We want the strain along [0001] under uniaxial stress at which the transverse strain of ZnTe (P6_3mc) reaches −0.218 %, within 0.030 %, and we find it with LDA calculations in SIESTA. The settings we can actually compute are -1, -0.5, +0.5 and +1 %, and that is the full list.

We start at +0.5 % and get −0.117 %. Right now we are too high. Here the physics helps: a crystal that is stretched in one direction usually shrinks across it. That points us to +1 %, which gives −0.239 %. We now hit −0.218 % within the tolerance, which finishes the search after two runs. Interpolating between our runs, exactly −0.218 % lies at about +0.914 %.